The density of CdPbSeS (R3m) should come to 7.439 g/cm³, within 0.008 g/cm³. I search over the biaxial strain in the (0001) plane, with PBEsol in VASP 6.6.1. I have no settings other than -0.8, 0, +0.8 and +1.6 % to work with.

I start at 0 %. It gives 7.486 g/cm³. I need to correct a value that is too high. Given that stretching a crystal usually lowers its density, the setting to try is +1.6 %. It yields 7.385 g/cm³. A straight line through the last two runs reaches the target at about +0.74 %. The nearest setting available is +0.8 %, which gives 7.434 g/cm³. That is within the tolerance, so I stop here.